This section searches 12 crystals of three elements for an effective electron mass of 0.751 mₑ, within 0.030 mₑ. Each candidate is calculated in turn with r2SCAN in VASP 6.6.1.

The minimum direct gap of each candidate is known from earlier calculations. The table lists these values.

\begin{tabular}{lr}
\hline
candidate & minimum direct gap (eV) \\
\hline
HfSnS4 (I-4) & 2.1 \\
BaSiF6 (P2/m) & 3.0 \\
Zn2Cd3Te5 (R3m) & 1.2 \\
Ga2InAs3 (I-4m2) & 0.5 \\
Na3Ag3As2 (R-3m) & 0.8 \\
ZrHfO4 (P2\_12\_12) & 4.9 \\
TiGe3O8 (P2/m) & 1.8 \\
In5AsP4 (Cm) & 0.8 \\
Na2HgI4 (I-4) & 2.6 \\
Ga3InAs4 (P-43m) & 0.5 \\
GaCuTe2 (I-42d) & 0.7 \\
SiPb2O4 (I4/mmm) & 2.5 \\
\hline
\end{tabular}

Among crystals of three elements, a larger minimum direct gap mostly goes with a larger effective electron mass. The search uses this to pick candidates.

The first candidate is In5AsP4. Its effective electron mass comes out as 0.059 mₑ. Too low a value calls for a larger minimum direct gap. The next candidate is BaSiF6, at 3.0 eV. The result is 0.554 mₑ. This result is too low. A crystal with a larger minimum direct gap is therefore next. This is ZrHfO4, with a minimum direct gap of 4.9 eV. It gives 1.513 mₑ. The minimum direct gap of the wanted crystal is expected between 3.0 eV and 4.9 eV. This follows from the results so far and the rule used in the search. No untried candidate falls between these values. The search closes after three runs. The nearest result is that of BaSiF6, at 0.554 mₑ.